At which share of N replaced by P does the volume per atom of Ge3Sn3N8 (P-6) reach 25.08 Å³, within 0.30 Å³? Calculations with PBEsol in VASP 6.6.1 should answer this. Keep in mind that runs are restricted to 0, 25, 62.5, 87.5 and 100 %.

At 0 %, the result is 14.19 Å³. Too low on the first run, at the edge of the range. Only one direction is left to search. With 62.5 %, the result is 19.57 Å³. The direction is right but the step was too short. Going further, to 87.5 %, gives 24.96 Å³. This meets the target, and we stop.

The table below lists every run so far, earliest first.

| share replaced (%) | volume per atom (Å³) |
|---|---|
| 0 | 14.19 |
| 62.5 | 19.57 |
| 87.5 | 24.96 |